## Which biaxial strain in the (010) plane gives Zr2Hf2CN3 (Imm2) the volume per atom we want?

At which biaxial strain in the (010) plane does the volume per atom of Zr2Hf2CN3 (Imm2) reach 11.432 Å³, within 0.040 Å³? I answer this with PBEsol calculations in VASP 6.6.1. Runs are available at -2, -1, 0, +1 and +2 % and at no other setting.

Starting at 0 %, I obtain 11.800 Å³. The current result is too high. I use the fact that stretching a crystal usually gives it more volume to choose the side, and run −2 %. The result is 11.420 Å³. The result lies within the tolerance, so I am done after two runs.